The aim here is to find the strain along [1-100] under uniaxial stress at which Sr3CrN3 (P6_3/m) has a volume per atom of 20.035 Å³, within 0.020 Å³. The volume per atom was calculated with PBE in VASP 6.6.1. Runs could be performed only at 0, +1, +2 and +3 %.

At 0 %, the first calculation yields 19.902 Å³. Our value is too low. We know that stretching a crystal usually gives it more volume, so the next setting to try is +2 %, and it yields 20.165 Å³.

Fitting a straight line to the last two points gives an estimate of about +1.0 %. The next run is at the nearest available setting, +1 %, and gives 20.029 Å³. The result falls within the tolerance, which completes the search after three runs.